For Si2GeSnC2 (Cm), we look for the biaxial strain in the (100) plane that gives a volume per atom of 15.82 Å³, to within 0.04 Å³. Each run is a PBE calculation in VASP. The choice is restricted to -1.5, -0.75, 0, +0.75 and +1.5 %, since these are the only settings at which a run can be made.

At 0 %, the starting point, the result is 15.46 Å³. So far the value is too low. Physics gives a clear hint here: stretching a crystal usually gives it more volume. Following that hint, we move to +0.75 % and obtain 15.65 Å³. The last two points, joined by a straight line, reach the target at about +1.42 %. At +1.5 %, the nearest setting, the result is 15.84 Å³. This meets the tolerance, and no further runs are needed.

The following table summarizes each run described so far, keeping the order in which they were made.

```
strain (%)  volume per atom (Å³)
0                          15.46
0.75                       15.65
1.5                        15.84
```